# Screening of crystals of four elements for a set effective hole mass

Among 16 crystals of four elements, a crystal with an effective hole mass of 2.284 mₑ, within 0.080 mₑ, is sought. Each effective hole mass comes from an r2SCAN+D3(BJ) calculation in VASP, done one candidate after another. Structures used here come from an earlier relaxation with PBE. Each candidate's band gap, known from earlier calculations, is given in the following table.

| candidate | structure | band gap (eV) |
|---|---|---|
| MgCdSn2O6 | R3 | 2.178 |
| SiGeSn2O8 | P2/m | 1.849 |
| Ga3SbAsP | Cm | 0.506 |
| ZnAl6SnN8 | Pm | 2.718 |
| Zn5PbSe3S3 | P3m1 | 0.971 |
| Al4SbAsP2 | R3m | 0.571 |
| Mg2Cd3HgTe6 | Cm | 1.216 |
| K2CuBiI6 | Fm-3m | 0.525 |
| Al3InSb2P2 | Pm | 0.383 |
| MgZnCdS3 | P3m1 | 2.101 |
| K2CuBiBr6 | Fm-3m | 0.861 |
| LaLuAl2O6 | I-42m | 4.362 |
| Ag3Bi2SbS6 | P-3m1 | 0.447 |
| CuAg3Br2Cl2 | R-3m | 0.430 |
| SiGe2SnO8 | P1 | 3.532 |
| CsKTeCl6 | F-43m | 2.893 |

In earlier results for crystals of four elements, crystals with a larger band gap mostly show a larger effective hole mass, and the candidates are chosen accordingly.

The first candidate is Ga3SbAsP, with an effective hole mass of 0.094 mₑ.

Too low. Next comes CsKTeCl6, whose band gap is larger at 2.893 eV, and it gives 2.323 mₑ.

With the target of 2.284 mₑ met within the tolerance, this crystal is the one that was looked for.